We look for the biaxial strain in the (11-20) plane at which Li2NbBiO6 (R-3) has a volume per atom of 10.712 Å³. A deviation of up to 0.020 Å³ is accepted. The calculations use PET-MAD-S 1.6 in UPET 0.3.1. Runs can be carried out at -3, -2, -1 and 0 % and at no other settings.

We begin with a run at 0 %. This gives 11.146 Å³. At this point the value is too high. The relevant fact is that stretching a crystal usually gives it more volume. This points to -1 % as the next setting. The run gives 11.001 Å³.

Drawing a straight line through the last two results gives about -3.0 % for the target. The nearest setting available is -3 %. It yields 10.718 Å³. This value is close enough to 10.712 Å³. The search ends after three runs.